At which biaxial strain in the (010) plane does the Fermi velocity of MnB (Cmcm) reach 2.567 ×10⁵ m/s, within 0.005 ×10⁵ m/s? Calculations with PBEsol in the unnamed code answer this. Values are available at -1.6, -0.8, 0, +0.8 and +1.6 %. Other settings have no entries.

First run: at +0.8 %, 2.667 ×10⁵ m/s.
The result is above the target. A second run at +1.6 % shows the direction. It gives 2.674 ×10⁵ m/s.
The last step led away from the target. We turn back and run at 0 %. This gives 2.648 ×10⁵ m/s.
This is closer, but not close enough. We go further, to -0.8 %. The result is 2.619 ×10⁵ m/s.
A linear estimate from the last two runs gives about -2.23 %. We run at the nearest setting, -1.6 %, and get 2.564 ×10⁵ m/s.
This matches the target of 2.567 ×10⁵ m/s within the tolerance. The search stops after five runs.